The minimum direct gap of crystals of space group I4/mmm: a search for a target value

Our goal is a minimum direct gap of 3.266 eV, within 0.080 eV, and the candidates are 11 crystals of space group I4/mmm. Each is calculated separately with PBE+D3(BJ) using VASP 6.6.1. The volume per atom of every candidate is already known from earlier calculations, as the following table shows.

```json
[
  {"candidate": "KCuO", "volume per atom (Å³)": 19.51},
  {"candidate": "SnCl4", "volume per atom (Å³)": 26.95},
  {"candidate": "SnF4", "volume per atom (Å³)": 13.80},
  {"candidate": "Ca4PI5", "volume per atom (Å³)": 38.55},
  {"candidate": "RbCuO", "volume per atom (Å³)": 21.74},
  {"candidate": "BaS2", "volume per atom (Å³)": 27.59},
  {"candidate": "SnBr4", "volume per atom (Å³)": 31.82},
  {"candidate": "PbF4", "volume per atom (Å³)": 15.37},
  {"candidate": "Mg2ZnO3", "volume per atom (Å³)": 9.52},
  {"candidate": "Ca3Ga2Cl2O5", "volume per atom (Å³)": 14.14},
  {"candidate": "CaC2", "volume per atom (Å³)": 15.64}
]
```

The choice of candidates is guided by what earlier results show for crystals of space group I4/mmm, namely that those with a larger volume per atom mostly have a smaller minimum direct gap. Taking CaC2 first, we obtain 2.300 eV. Because the last value is too low, the next candidate should have a smaller volume per atom. Mg2ZnO3, at 9.52 Å³, is chosen and yields 3.347 eV. Since the value lies above the target, we turn to a crystal with a larger volume per atom, namely SnF4 with 13.80 Å³, and obtain 3.307 eV. With that, the search is over, since this crystal matches the target within the tolerance after three runs.